### Screening of crystals that contain oxygen for a target minimum direct gap

The task was to find which of 11 crystals that contain oxygen had a minimum direct gap of 3.93 eV, within 0.10 eV. The minimum direct gap was calculated with optB88-vdW in SIESTA 5.4.2 for one candidate at a time. From earlier calculations, the formation energy of every candidate was already known. These values are listed below.

```json
[
  {"candidate": "CuScO2", "structure": "P6_3/mmc", "formation energy (eV/atom)": -2.69},
  {"candidate": "MgTiO3", "structure": "C2/c", "formation energy (eV/atom)": -3.31},
  {"candidate": "TaNbO5", "structure": "I4mm", "formation energy (eV/atom)": -2.83},
  {"candidate": "ScTi2CuO6", "structure": "I-42m", "formation energy (eV/atom)": -2.92},
  {"candidate": "HfO2", "structure": "P4_2/nmc", "formation energy (eV/atom)": -3.85},
  {"candidate": "RbScO2", "structure": "P6_3/mmc", "formation energy (eV/atom)": -2.81},
  {"candidate": "ZrO2", "structure": "P4_2/nmc", "formation energy (eV/atom)": -3.80},
  {"candidate": "KLaZr2O6", "structure": "P4/mmm", "formation energy (eV/atom)": -3.67},
  {"candidate": "LaVO4", "structure": "I4_1/amd", "formation energy (eV/atom)": -3.35},
  {"candidate": "BiVO4", "structure": "I4_1/amd", "formation energy (eV/atom)": -2.20},
  {"candidate": "PbO", "structure": "wurtzite", "formation energy (eV/atom)": -1.14}
]
```

Among crystals that contain oxygen, a higher formation energy had mostly come with a smaller minimum direct gap in earlier results, so this trend was followed when picking candidates.

For the first candidate, LaVO4, the minimum direct gap was 2.94 eV. The value was too low. The next candidate therefore had a lower formation energy: HfO2, with -3.85 eV/atom, which gave 4.66 eV. A linear estimate based on the last two results gave a formation energy of about -3.64 eV/atom. The closest remaining candidate, KLaZr2O6 at -3.67 eV/atom, gave 3.23 eV. A straight line through the last two results put the target at a formation energy of about -3.76 eV/atom. Of the remaining candidates, ZrO2 came closest, with -3.80 eV/atom, and it gave 4.00 eV. The result was within the tolerance, so this crystal was the one looked for.